# Selecting among crystals of space group Pmmm by formation energy

We search 14 crystals of space group Pmmm for a formation energy of -2.79 eV/atom, allowing 0.10 eV/atom. One candidate at a time is calculated with SevenNet-l3i5 in SevenNet. Each candidate comes with its mean atomic mass, which is already known:

| candidate | mean atomic mass (u) |
|---|---|
| Mn3Ni7PdPt | 73.10 |
| Zr3SiO8 | 35.81 |
| NiCuAgPt | 106.30 |
| Al8Co3Ni5 | 42.88 |
| Nb2CN | 52.96 |
| In2Pt10TeC | 165.72 |
| MnFeCo2Ni2Pd2 | 69.86 |
| NiPd2Pt2Ge | 122.39 |
| Cd3SeC | 85.64 |
| NiPdPt2 | 138.82 |
| Cd3TeC | 95.37 |
| Fe2CoCu | 58.54 |
| Mg2Cd2TeS3 | 62.15 |
| Sr5CdO6 | 53.88 |

The choice of candidate rests on a trend from earlier results for crystals of space group Pmmm. Those with a higher mean atomic mass mostly show a higher formation energy.

1. For the first candidate, Mn3Ni7PdPt, the result is -0.11 eV/atom.
2. This is too high, so the next candidate has a lower mean atomic mass: Zr3SiO8, at 35.81 u. It gives -2.81 eV/atom.

This crystal is the one sought, and the search ends.